# Finding the biaxial strain in the (001) plane at which BaSrRu2O6 (Imm2) reaches a target density

The question is at which biaxial strain in the (001) plane the density of BaSrRu2O6 (Imm2) reaches 6.891 g/cm³, within 0.010 g/cm³. This can be answered with calculations using PET-OMat-S in UPET 0.3.1. Runs can be set up at -3, -2, -1 and 0 %, but not at any setting other than these.

Starting at -3 %, the calculation gives 6.976 g/cm³. The value so far is too high. Since stretching a crystal usually lowers its density, the next setting to try is -2 %, which gives 6.893 g/cm³. That is within tolerance of the target, so the search stops here.